Finding the biaxial strain in the (010) plane that gives Ta3Mo5 (Pmmm) a chosen in-plane stress

The aim is to find the biaxial strain in the (010) plane at which Ta3Mo5 (Pmmm) has an in-plane stress of -10.2 GPa, to within 0.9 GPa. Each trial setting is calculated with PET-MAD-S 1.6 using UPET 0.3.1. Runs are available at -3, -1.5, +1.5 and +3 % and at no other settings.

A first calculation at -1.5 % returns -4.6 GPa.

The value obtained so far is too high. Since more stretching needs more tensile stress, the next run uses -3 %, which gives -10.1 GPa. That is within the tolerance, and the search stops here, after two runs in total.